We want the thickness of a film with (100) faces at which In2WMoAs2 (C2/m) has a mean nearest-neighbour distance of 2.6804 Å, to within 0.0040 Å. The runs use PET-OMat-S in UPET. The available settings are 4.7, 9.3, 14 and 18.7 Å. There are no runs at any other setting.

The first run is at 4.7 Å and gives 2.7591 Å. Too high at an extreme setting means the search can only move one way. The next run uses 9.3 Å and returns 2.7168 Å.

Closer, but not there yet. Further in the same direction, at 18.7 Å, we get 2.6818 Å. That is within the tolerance, so the search stops here.